We set out to find which of 16 crystals of two elements has a minimum optical phonon frequency of 196.9 cm⁻¹, within 10.0 cm⁻¹, calculating the minimum optical phonon frequency with LDA in VASP for one candidate at a time. For each candidate we already had the mean atomic mass, as shown in the following table.

```
candidate	structure	mean atomic mass (u)
RhSn2	fluorite	113
SiC	Pmma	20
RhW	WC type	143
NbB2	P6/mmm	38
HgTe	wurtzite	164
LaB6	Pm-3m	29
SiGe3	P-6m2	61
SnO	P4/nmm	67
SiC	P6_3mc	20
CaAl2	I4/mmm	31
SiO2	C222_1	20
NiTe	NiAs type	93
Au3Sn	P-6m2	177
NaIn2	P6_3/mmc	84
NiSn	NiAs type	89
SnO2	P3_121	50
```

Since earlier work on crystals of two elements found that a higher mean atomic mass usually accompanies a lower minimum optical phonon frequency, the candidates were chosen with this in mind.

1. A first calculation, for Au3Sn, yielded a minimum optical phonon frequency of 30.9 cm⁻¹.
2. Since the value lay below the target, the next candidate was NiTe, which has a lower mean atomic mass of 93 u, and its calculation returned 104.9 cm⁻¹.
3. This is too low, so we turned next to a crystal with a lower mean atomic mass, namely SnO2, whose mean atomic mass is 50 u. It gave 106.3 cm⁻¹.
4. That was lower than wanted, so the search continued with SiC (Pmma), which has a lower mean atomic mass at 20 u. Its result was 277.0 cm⁻¹.
5. Following a straight line through the previous two results, we looked for a mean atomic mass near 34 u. The best match left was CaAl2, with 31 u, and it gave 177.2 cm⁻¹.
6. Drawing a straight line through the two most recent results points to a mean atomic mass of roughly 29 u. Among the candidates left, LaB6 lies closest, at 29 u, and its calculation returned 192.2 cm⁻¹.

This is the crystal that was sought, so the search ended here after six runs.